### Tuning the minimum direct gap of TiSiO4 (F-43m) by pressure

Using PySCF with PBE0, we change the pressure for TiSiO4 (F-43m) until its minimum direct gap lies within 0.020 eV of 6.994 eV. Structures were relaxed beforehand with PBEsol. Runs can be done only at 0, 2, 4 and 6 GPa.

Starting point: 0 GPa, giving 6.777 eV. An extreme setting was tried first. Its result falls short of the target, which leaves settings on one side only. Next: 4 GPa, with 7.008 eV. That meets the target 6.994 eV within the tolerance. Search complete after two runs. Between the runs, interpolation gives about 3.76 GPa for a value of exactly 6.994 eV.